## Tuning the width of the top valence band of PbTe (rock salt) through the pressure

The aim of this part of the work was to locate the pressure for which the width of the top valence band of PbTe (rock salt) equals 3.15 eV within a tolerance of 0.04 eV. The calculations were carried out with LDA in the unnamed code. Since runs are possible only at -2, 0, 0.9 and 4.5 GPa, the answer is restricted to these values.

Starting at 0 GPa, we obtain 3.01 eV. Being too low, this result called for a second run to establish the direction of change. At 0.9 GPa, we obtain 3.13 eV. The result is thus within the tolerance, and the search concluded after two runs in total.